Finding a target minimum direct gap among crystals that contain magnesium

Among 11 crystals that contain magnesium, we look for a minimum direct gap of 1.221 eV, to within 0.090 eV, running LDA (VWN) in FLEUR for one candidate after another. Geometries come from an earlier relaxation with PBEsol. Listed below: the known mean atomic mass of all candidates.

```
candidate                  mean atomic mass (u)
MgSe (zinc blende)                        51.64
Mg2C (antifluorite)                       20.21
MgCdSe2 (P3m1)                            73.66
Mg4SiPbO8 (F-43m)                         32.89
MgH2 (Pnma)                                8.77
Mg2HgO3 (P-3m1)                           49.53
CaMg2Bi2 (P-3m1)                         101.33
Mg3ZnO4 (Cmmm)                            25.29
Mg6ZnS7 (R-3m)                            31.12
LiMgF3 (cubic perovskite)                 17.65
MgZn2O3 (P3m1)                            33.84
```

For crystals that contain magnesium, a higher mean atomic mass has mostly gone with a smaller minimum direct gap in earlier results. The choice is guided by that. First up: Mg2HgO3, with a minimum direct gap of 1.060 eV. With the value too low, MgZn2O3 is tried next for its lower mean atomic mass of 33.84 u. Result: 1.245 eV. After two runs, MgZn2O3 gives 1.245 eV, which meets the target of 1.221 eV.